Determination of the thickness of a film with (100) faces at which Mg5Te3Se2 (C2/m) attains a specified minimum direct gap

Calculations with PBE in VASP 6.6.1 are used to establish the thickness of a film with (100) faces that gives Mg5Te3Se2 (C2/m) a minimum direct gap of 1.132 eV, to within 0.020 eV. No settings other than 4.6, 9.2, 13.7 and 18.3 Å are available for runs.

The initial run is carried out at 4.6 Å and gives 1.596 eV. The first run was made at an extreme of the available settings, and the value obtained was too high. Only the settings on one side therefore remain, and 13.7 Å is taken next. It gives 1.172 eV. The result moved toward the target without reaching it. Continuing to 18.3 Å gives 1.121 eV. The target of 1.132 eV is thus reached within the tolerance, and the search ends here.